This search runs through 9 crystals of space group R-3m one at a time, calculating the effective electron mass with r2SCAN+rVV10 in VASP, until one gives 0.244 mₑ within 0.020 mₑ.

Earlier calculations give the minimum direct gap of each candidate:

```
candidate    minimum direct gap (eV)
NaTlO2                           1.2
La2GeBr2                         0.7
SnPbBr4                          2.5
SnPbI4                           2.2
SnPbCl4                          3.0
Tl2O                             0.9
NaTlS2                           1.2
ZrIN                             2.1
Pb4As2Te2S5                      0.4
```

Among crystals of space group R-3m, a larger minimum direct gap has mostly gone with a larger effective electron mass in earlier results. The search uses this as a guide. The calculation for Pb4As2Te2S5 comes first and yields 0.200 mₑ. Too low. A crystal with a larger minimum direct gap is chosen, Tl2O (0.9 eV), and gives 0.171 mₑ. Contrary to the rule of thumb, Tl2O lies further from the target. Factors other than the minimum direct gap play a part. The search goes on. Since the value is below the target, the search moves to a larger minimum direct gap. NaTlO2, at 1.2 eV, yields 0.252 mₑ. This crystal is the one sought, and the search stops after three runs.